Choosing among crystals that contain selenium by their transverse speeds of sound

We search 15 crystals that contain selenium for a transverse speed of sound of 2.20 km/s, allowing 0.09 km/s. The candidates are calculated one after another with r2SCAN, using GPAW.

From earlier calculations we know the volume per atom of each candidate. These values are collected below.

| candidate | structure | volume per atom (Å³) |
|---|---|---|
| Hg4TeSe3 | P-43m | 31.23 |
| Mg3HgSe2S2 | P3m1 | 25.38 |
| HgSe | P3_221 | 27.31 |
| BeSe | wurtzite | 17.29 |
| CuSe | zinc blende | 20.21 |
| Cd2TeSe | Pmn2_1 | 31.73 |
| Hg3TeSeS | P3m1 | 30.48 |
| Zn2Cd2SeS3 | P3m1 | 23.05 |
| Zn2HgTe2Se | I-4m2 | 28.53 |
| Cd2HgTe2Se | I-4m2 | 33.02 |
| ZnCdHgSe3 | P3m1 | 26.96 |
| NaCuSe | P4/nmm | 18.79 |
| GaAgHg2Se2S2 | Fmm2 | 25.55 |
| BeSe | zinc blende | 17.25 |
| GaAgSe2 | I-42d | 24.94 |

In crystals that contain selenium, as earlier results show, the transverse speed of sound is mostly lower where the volume per atom is larger. This points to which candidate to take.

For the first candidate, BeSe (zinc blende), the calculation gives 3.65 km/s. The value exceeds the target, which points to a crystal with a larger volume per atom. ZnCdHgSe3 has 26.96 Å³, and its calculation gives 1.66 km/s. From a straight line through the two latest results, we expect the target near a volume per atom of 24.33 Å³. The nearest remaining candidate is GaAgSe2, with 24.94 Å³, which gives 1.66 km/s. Since the value is too low, we choose CuSe, whose volume per atom is smaller, at 20.21 Å³. Its result is 1.40 km/s. For CuSe, the value went the wrong way, contrary to the rule of thumb. The volume per atom clearly does not decide everything, and we go on. Since the value is too low, we choose BeSe (wurtzite), whose volume per atom is smaller, at 17.29 Å³. Its result is 3.63 km/s. A linear estimate based on the last two results points to a volume per atom of about 19.16 Å³. We take NaCuSe, whose volume per atom of 18.79 Å³ is closest among those left, and get 2.19 km/s. Since this result lies within the tolerance, this crystal is the one sought.